I looked for one of 9 point defects in crystals that contain germanium with a change in volume per atom of 0.823 % within 0.200 %, calculating the candidates one by one with WC in SIESTA 5.4.2. For each candidate, the distance to the site's neighbours is known from earlier work, and I've listed it below.

```
candidate     crystal structure                                               defect  mean distance to neighbours (Å)
Si3Ge2Sn                   P3m1                                               25% As                            2.480
SiGe                       Amm2  6.25% Sb, +1.5% biaxial strain in the (10-10) plane                            2.630
ZnCu2GeS4                 I-42m                                             12.5% Cl                            2.520
Si2GeC                     Pmm2                                              12.5% P                            2.324
Ge8Pb3C                      Pm                                              12.5% P                            2.422
Ge3Sn                    P6_3mc                                             16.7% Ga                            2.550
SrAg2Ge2                 I4/mmm                           Ba-doped, cell of 25 atoms                            3.460
PdPt3Si2Ge2                  Pm                                             12.5% Ga                            2.658
ZnCu2GeSe2S2             Pmn2_1                                              12.5% I                            2.700
```

Among point defects in crystals that contain germanium, a larger distance to the site's neighbours usually goes with a larger change in volume per atom, at least in earlier results. That steered which candidates I picked.

1. The first candidate was Ge8Pb3C with 12.5% P, with a change in volume per atom of -4.594 %.
2. The value falls short, which calls for a larger distance to the site's neighbours. Ba-doped SrAg2Ge2, with 3.460 Å, gave 1.209 %.
3. Too high, so I moved to a crystal with a smaller distance to the site's neighbours, namely ZnCu2GeSe2S2 with 12.5% I (2.700 Å), which gave 3.705 %.
4. The result for ZnCu2GeSe2S2 with 12.5% I moved away from the target, against the rule of thumb, so the distance to the site's neighbours is clearly not all that counts. With the result too high, I turned to Si3Ge2Sn with 25% As, which has a smaller distance to the site's neighbours (2.480 Å), and obtained 1.014 %.

So this is the crystal in question, and the search ended after four runs.